A Young's modulus of 81 GPa, within 6 GPa, is the target for a search among 14 crystals of space group P4/mmm. The calculations use PET-OMat-S in UPET, one candidate after another.

The following table lists the volume per atom for every candidate, taken from earlier calculations.

| candidate | volume per atom (Å³) |
|---|---|
| YInN2 | 14.03 |
| Hg4Te2SeS | 26.37 |
| AlFe2Co | 11.90 |
| TiNbAl2Ni4 | 13.10 |
| Ba2Sr2TeSe3 | 36.33 |
| In4NiAu | 22.35 |
| Ga2PtRu | 14.47 |
| HfNiSi2 | 14.34 |
| GaHgRe2 | 16.54 |
| TaVFe2 | 12.92 |
| ZnHgSeS | 20.76 |
| Na2BrCl | 25.38 |
| Mn2ZnAl | 13.35 |
| GaAlAs2 | 19.08 |

For crystals of space group P4/mmm, earlier results link a larger volume per atom to a lower Young's modulus in most cases. The choice of the next candidate follows this trend.

The first candidate is Ga2PtRu, with a Young's modulus of 162 GPa.

To lower the result, a crystal with a larger volume per atom is taken: In4NiAu (22.35 Å³). Its result is 70 GPa.

Drawing a straight line through the last two results gives a volume per atom of about 21.41 Å³. ZnHgSeS, with 20.76 Å³, lies nearest and yields 71 GPa.

To raise the result, a crystal with a smaller volume per atom is taken: GaAlAs2 (19.08 Å³). Its result is 86 GPa.

Its result meets the target of 81 GPa within the tolerance, and the search among the crystals ends.